Which biaxial strain in the (11-20) plane gives Zn3HgTe4 (P3m1) a band gap of 0.19 eV, within 0.02 eV? Runs with PBEsol in Quantum ESPRESSO are used to find it. Runs are available only at -1.5, 0, +1.5 and +3 %.

The first setting is 0 %. It gives 0.37 eV.

The result is too high. To learn the direction, a second run is made at +3 %. It gives 0.00 eV.

The last two runs, joined by a straight line, point to about +1.5 %. The next run is at +1.5 %, the nearest setting. It gives 0.19 eV.

The target of 0.19 eV is reached within the tolerance. The search ends here after three runs.

Below is a table of all runs from this description, listed in order of execution.

```
strain (%)  band gap (eV)
0                    0.37
3                    0.00
1.5                  0.19
```